This memo describes a search for the pressure at which Si6GeSn (P-42m) has a maximum zone-centre phonon frequency without LO shift of 464 cm⁻¹, with a tolerance of 1 cm⁻¹. The calculations use GFN1-xTB in tblite. Only the following settings can be evaluated: 0, 0.5, 1, 1.5 and 2 GPa.

The first run, at 0 GPa, gives 444 cm⁻¹. The opening run was placed at the end of the range and returned a value below the target. This leaves candidate settings on one side only. The run at 1 GPa follows and yields 455 cm⁻¹. Drawing a straight line through the two most recent results gives an estimate of about 1.82 GPa. At 2 GPa, the nearest setting available, the value is 464 cm⁻¹. This meets the tolerance, and the search is complete after three runs.